## Searching crystals of space group P4/mmm for a crystal with a wanted mean nearest-neighbour distance

Which of 14 crystals of space group P4/mmm has a mean nearest-neighbour distance of 2.822 Å, within 0.030 Å? We calculate the mean nearest-neighbour distance one candidate at a time with r2SCAN in VASP 6.6.1.

For all candidates, the mean atomic mass is known in advance:

```
candidate   mean atomic mass (u)
LiHgO                       74.5
CdGeSe2                     85.7
LaInN2                      70.4
ZrVN2                       42.5
TiTaMo2                    105.2
ZnSnTeSe                    97.7
Ca2ScTaO6                   40.2
Mg3Ag2P2Se                  53.7
FeNi6Pd                     64.3
Mg2ScTaO6                   37.1
YSc2GaN4                    38.1
NaCaO2                      23.8
Sr2ScTaO6                   49.7
K3TaBi2O9                   57.3
```

Earlier results for crystals of space group P4/mmm show that those with a higher mean atomic mass mostly have a larger mean nearest-neighbour distance, which guides our choice among them. Sr2ScTaO6 comes first, and its mean nearest-neighbour distance is 2.136 Å. Since the value falls short, we try ZnSnTeSe, whose mean atomic mass is higher at 97.7 u. It gives 2.894 Å. By a linear estimate the target lies at a mean atomic mass of about 93.1 u. CdGeSe2 (85.7 u) is the nearest candidate left and gives 2.826 Å. That matches the target of 2.822 Å, so this is the crystal sought.